For 12 crystals of three elements, the task is to find one whose maximum zone-centre phonon frequency without LO shift equals 280.68 cm⁻¹ within 20.00 cm⁻¹, by calculating the maximum zone-centre phonon frequency without LO shift of single candidates in SevenNet 0.13.0 with SevenNet-l3i5.

For each candidate, the volume per atom has been obtained in earlier calculations. These values are listed here.

```json
[
  {"candidate": "KSmO2", "structure": "P6_3/mmc", "volume per atom (Å³)": 20.446},
  {"candidate": "CoCu5Sn6", "structure": "R-3", "volume per atom (Å³)": 18.809},
  {"candidate": "AlGaO3", "structure": "R32", "volume per atom (Å³)": 9.384},
  {"candidate": "Zn3Te2Se", "structure": "Cmc2_1", "volume per atom (Å³)": 27.551},
  {"candidate": "La3TiO6", "structure": "P3m1", "volume per atom (Å³)": 14.944},
  {"candidate": "TaVCo6", "structure": "P-6m2", "volume per atom (Å³)": 11.498},
  {"candidate": "Mg4Sb2O", "structure": "I4/mmm", "volume per atom (Å³)": 19.473},
  {"candidate": "Al7Co4Pt", "structure": "Pmmm", "volume per atom (Å³)": 15.061},
  {"candidate": "TiTaO4", "structure": "I-4m2", "volume per atom (Å³)": 12.634},
  {"candidate": "Nb5C2N3", "structure": "R-3m", "volume per atom (Å³)": 11.224},
  {"candidate": "MgNi4Si", "structure": "P-6m2", "volume per atom (Å³)": 11.618},
  {"candidate": "AlAuTe2", "structure": "I-42d", "volume per atom (Å³)": 31.404}
]
```

In earlier results for crystals of three elements, the volume per atom and the maximum zone-centre phonon frequency without LO shift mostly move in opposite directions: a larger volume per atom goes with a lower maximum zone-centre phonon frequency without LO shift. This trend is used in selecting the next candidate.

AlGaO3 was calculated first and yielded 684.52 cm⁻¹. Since the value was above the target, AlAuTe2 was tried next, with a larger volume per atom of 31.404 Å³. The result was 283.13 cm⁻¹. The value falls within the tolerance, so the search was stopped at this crystal.